Finding a target change in volume per atom among yttrium-doped crystals

Goal: among 10 yttrium-doped crystals, one with a change in volume per atom of 1.092 %, within 0.070 %. I run PBE in VASP on the candidates one after the other. Earlier calculations give the following distances to the site's neighbours for the candidates:

| candidate | crystal structure | defect | mean distance to neighbours (Å) |
|---|---|---|---|
| ZrWC | P3m1 | Y-doped, cell of 27 atoms | 2.383 |
| ScPt3 | Cu3Au type | Y-doped, cell of 32 atoms | 2.888 |
| CaCdF4 | P4/mmm | Y-doped, cell of 24 atoms | 2.288 |
| LuSe | rock salt | Y-doped, cell of 32 atoms | 2.860 |
| Li | bcc | Y-doped, cell of 54 atoms | 3.193 |
| ZrTiO4 | I-4m2 | Y-doped, cell of 30 atoms | 2.229 |
| ScHf3 | P6_3/mmc | Y-doped, cell of 24 atoms | 3.226 |
| Zr2SiGeO8 | I-4 | Y-doped, cell of 24 atoms | 2.337 |
| Zr3HfO8 | Amm2 | Y-doped, cell of 24 atoms | 2.286 |
| ZrNi2 | cubic Laves | Y-doped, cell of 24 atoms | 2.974 |

From what I have seen before for yttrium-doped crystals, the change in volume per atom tends to fall as the distance to the site's neighbours rises. I pick candidates on that basis.

Starting with Y-doped Zr2SiGeO8, I get a change in volume per atom of 2.747 %.

To bring the value down I chose Y-doped ZrNi2, whose distance to the site's neighbours of 2.974 Å is larger. Its result is 1.241 %.

Above target. Next candidate: Y-doped Li, distance to the site's neighbours 3.193 Å, which is larger. It gives 1.085 %.

Close enough to 1.092 %. This is the one.